**Worked example: choosing among crystals that contain niobium by shear modulus**

The task is to pick from 11 crystals that contain niobium the one whose shear modulus comes within 6.0 GPa of 59.1 GPa. Calculations with PET-OMAD-S in UPET are run for one candidate at a time.

For each candidate, the formation energy has been calculated before, and we gather these values in the table below.

| candidate | structure | formation energy (eV/atom) |
|---|---|---|
| Nb4PC2S | P-6m2 | −0.9087 |
| Nb3W2 | Fmmm | −0.0076 |
| Ta2Nb2VN5 | P-6m2 | −1.3343 |
| TaNb3N4 | C2 | −1.2942 |
| NbMoB4 | P6/mmm | −0.5485 |
| Nb2BiSbS4 | P-3m1 | −0.9158 |
| ScNbSn4 | F222 | −0.3394 |
| NbIr | P4/mmm | −0.5173 |
| Nb3Al5 | Pmmm | −0.3255 |
| TaNb3Ru4Sb4 | P-43m | −0.3942 |
| YNbBe2SiGe | P3m1 | −0.5754 |

Earlier results for crystals that contain niobium show that formation energy and shear modulus mostly move in opposite directions, so that a higher formation energy tends to go with a smaller value of shear modulus. We use this to guide the choice among the candidates.

1. First we calculate YNbBe2SiGe and obtain a shear modulus of 111.2 GPa.
2. Since the result is too high, we choose ScNbSn4, whose formation energy of −0.3394 eV/atom is higher. The calculation gives 49.3 GPa.
3. A linear estimate from the last two points places the target at a formation energy of roughly −0.3768 eV/atom. We therefore take TaNb3Ru4Sb4 (−0.3942 eV/atom), the nearest of those left, and obtain 60.6 GPa.

This is the crystal we were looking for, and it took three runs to find it.